The search covers 13 crystals of four elements and seeks a minimum direct gap of 1.52 eV, within 0.10 eV. The minimum direct gap of each candidate is calculated separately with r2SCAN in VASP 6.6.1. The crystal structures used in these calculations had previously been relaxed with rev-vdW-DF2. The following table gives the known mean atomic mass of every candidate.

| candidate | structure | mean atomic mass (u) |
|---|---|---|
| ZrSn2Pb3O9 | P4mm | 72.9 |
| GeBi2Te3Se | R3m | 136.1 |
| SnPb2TeSe2 | P3m1 | 136.4 |
| Pb4TeSeS2 | Pmm2 | 137.4 |
| W3SnSeS7 | P3m1 | 81.1 |
| Ga2B2AsN3 | P-6m2 | 34.8 |
| GeSnSeS | P2_1/m | 75.6 |
| Mg2CdSnO4 | P4mm | 43.0 |
| HgPI2N | Amm2 | 99.9 |
| LaAgNCl | R3m | 74.1 |
| W3MoSe3S5 | P3m1 | 87.1 |
| SnPbI2Br2 | Pm | 123.3 |
| VPb3PO8 | R3m | 64.0 |

For crystals of four elements, earlier results indicate that the mean atomic mass and the minimum direct gap mostly move in opposite directions: a higher mean atomic mass tends to accompany a smaller value of minimum direct gap. The choice of candidates follows this.

The first candidate is SnPb2TeSe2, with a minimum direct gap of 0.46 eV. This result is too low, so the next candidate has a lower mean atomic mass: HgPI2N, with 99.9 u. It gives 1.49 eV. With this result the search for a crystal matching 1.52 eV is complete.